# Maximum atomic spin moment of FeNi2Pt (Pmmm) as a function of biaxial strain in the (001) plane

The aim is to establish the biaxial strain in the (001) plane for which the maximum atomic spin moment of FeNi2Pt (Pmmm) lies within 0.01 μB of 2.78 μB. To this end, runs at several settings were made with AM05 in SIESTA. These calculations start from structures that had been relaxed with LDA. Only the settings -2.4, -1.2, 0, +1.2 and +2.4 % are accessible to calculation.

At 0 %, the starting point, the result is 2.81 μB. As the result is too high and its dependence on the setting is not yet known, a second run is carried out at -1.2 %. The value obtained is 2.78 μB. This result agrees with the target of 2.78 μB within the tolerance, and the search ends after two runs.